### Finding the strain along [0001] under uniaxial stress at which ZrN (NiAs type) reaches the wanted mean nearest-neighbour distance

The task was to find, by calculation with SevenNet-l3i5 in SevenNet 0.13.0, the strain along [0001] under uniaxial stress at which ZrN (NiAs type) has a mean nearest-neighbour distance of 2.3089 Å within 0.0004 Å. Keep in mind that we can run it at -1, -0.5, 0, +0.5 and +1 %, and at no other setting.

The first run was at −0.5 %, with a result of 2.3068 Å. The value so far is too low. Since stretching a crystal usually moves its atoms apart, the next setting belongs on the side that corrects this, so I tried +0.5 %, which gives 2.3113 Å.

Going by a straight line through the last two points, the target should be reached near −0.03 %. The nearest available setting, 0 %, gave 2.3090 Å. This result is close enough to 2.3089 Å, so no further runs are needed. The search took three runs in total.